Searching crystals of space group Cm for a target Debye temperature

The task is to find, among 15 crystals of space group Cm, one with a Debye temperature of 332 K, to within 10 K. Each candidate needs its own PBEsol calculation in the unnamed code.

We start from known values. The next table gives the mean nearest-neighbour distance of each candidate from earlier work.

| candidate | mean nearest-neighbour distance (Å) |
|---|---|
| Zn3Al3SbAs2Se3 | 2.4489 |
| ScInN2 | 2.1051 |
| AlGaIn2As4 | 2.4961 |
| Si4GeSn2C5 | 1.9627 |
| Ga3In3Sb5As | 2.6151 |
| Y2ScInN4 | 2.2947 |
| TaAg3Pt | 2.7274 |
| NbAl2SbO8 | 1.8593 |
| Ga3SbAsP | 2.4209 |
| Sc2NbSbO8 | 1.9422 |
| Ga3BSb3N | 2.1281 |
| B4SbAsP2 | 1.9983 |
| Na4Mg4SbP3 | 2.6743 |
| Al2BSb2As | 2.2871 |
| Na3Y3Se5S | 2.8353 |

The choice follows a trend from earlier results for crystals of space group Cm. Where the mean nearest-neighbour distance is larger, the Debye temperature is mostly lower.

First you compute Sc2NbSbO8 and get 480 K.

Too high, so you choose Al2BSb2As, whose mean nearest-neighbour distance is larger at 2.2871 Å. The calculation gives 352 K.

From a linear estimate, the target sits at a mean nearest-neighbour distance of about 2.3410 Å. Y2ScInN4, with 2.2947 Å, is the nearest candidate left and gives 572 K.

The result for Y2ScInN4 moves away from the target, against the rule of thumb, so the mean nearest-neighbour distance is not all that counts. The search continues. Since the value exceeds the target, TaAg3Pt comes next, with a larger mean nearest-neighbour distance of 2.7274 Å. It gives 274 K.

A straight line through the last two results puts the target at a mean nearest-neighbour distance of about 2.6432 Å. Of the candidates left, Ga3In3Sb5As comes nearest with 2.6151 Å, and it gives 224 K.

The rule of thumb fails for Ga3In3Sb5As, whose result lies further from the target. Other factors besides the mean nearest-neighbour distance matter, and the search continues. To raise the value, you take Ga3SbAsP, with a smaller mean nearest-neighbour distance (2.4209 Å), and obtain 326 K.

The value is close enough to 332 K, so this crystal is the answer.